**Finding the pressure that gives SrCaTi2O6 (I-42m) a wanted lattice parameter a**

Question: at what pressure is the lattice parameter a of SrCaTi2O6 (I-42m) equal to 5.3457 Å, within 0.0040 Å? Method: PBEsol calculations with Quantum ESPRESSO. The choice is limited to 0, 2, 4 and 6 GPa, the only settings at which runs can be made.

The search begins at 0 GPa, which gives 5.3996 Å. So far the result is too high. We know that pressure usually shortens the lattice parameters, so we move to 4 GPa and get 5.3566 Å.

We need to go further in the same direction. At 6 GPa, the result is 5.3364 Å. The target 5.3457 Å falls between the results of the neighbouring settings 4 GPa and 6 GPa. Both are outside the tolerance, so no setting succeeds. The nearest is 6 GPa with 5.3364 Å, and a line through both results crosses the target at roughly 5.1 GPa.